### Finding the share of Na replaced by Li that gives Na2CO3 (C2/m) a chosen mean nearest-neighbour distance

For Na2CO3 (C2/m), the question is which share of Na replaced by Li brings the mean nearest-neighbour distance to 1.6175 Å within 0.0060 Å. Calculations with PBEsol in VASP 6.6.1 were used to find out. Only a fixed set of settings was available for the calculations, namely 0, 25, 50, 75 and 100 %, so the answer has to be one of these.

I started at 0 %, which gives 1.6733 Å. The first run used the setting at one end of the available range, and the value it gave was too high. This meant that only the settings on one side of it were left to try, so the next run used 50 %, which gave 1.5837 Å.

A straight line through the last two runs reaches the target at about 31 %. The nearest available setting is 25 %, which gives 1.6151 Å. This lies close enough to the target of 1.6175 Å, and the search was therefore stopped after three runs.